I ask at which strain along [0001] under uniaxial stress the uniaxial stress of Zn3GaInO6 (R3m) reaches 3.12 GPa, within 0.60 GPa, and answer this with PET-MAD-S 1.6 calculations in UPET. Calculations were feasible at -3, -1.5, +1.5 and +3 % and at no other setting.

I start at -3 % and obtain -5.57 GPa. At this point my result was too low. It is known that more stretching needs more tensile stress, so the next setting I chose was -1.5 %, and it yielded -2.79 GPa. A straight line through the last two runs reaches the target at about +1.7 %. The nearest available setting is +1.5 %, which gives 2.95 GPa. The result agrees with 3.12 GPa within the tolerance, which concluded the search. In total I made three runs.